## Finding the biaxial strain in the (10-10) plane that gives SrCd2Sb2 (P-3m1) the wanted density

What we want is the biaxial strain in the (10-10) plane at which SrCd2Sb2 (P-3m1) has a density of 5.82 g/cm³, give or take 0.01 g/cm³. To find it, we run PBE calculations in VASP. Our options for the calculation are 0, +0.75, +1.5 and +2.25 %. Any answer has to be one of these.

Starting with 0 %, the result is 5.88 g/cm³.
With the value too high, and given that stretching a crystal usually lowers its density, the next setting to try is +1.5 %. It gives 5.76 g/cm³.
A linear estimate from the last two runs points to about +0.75 %. Taking the nearest available setting, +0.75 %, we get 5.82 g/cm³.
Here the result is inside the tolerance, and the search is done after three runs.